We want to find the pressure at which the minimum direct gap of Bi2S2O (P4/nmm) comes to 0.829 eV, to within 0.004 eV, using rev-vdW-DF2 calculations in VASP. The available settings are 0, 2, 4 and 8 GPa, and any answer must come from this list.

The search begins at 0 GPa, with a result of 0.905 eV.

The first run already used the setting at the end of the range, and its value came out too high. Only settings on one side remain, so the next run used 4 GPa, which gave 0.829 eV. That meets the target of 0.829 eV within the tolerance, which ends the search after two runs.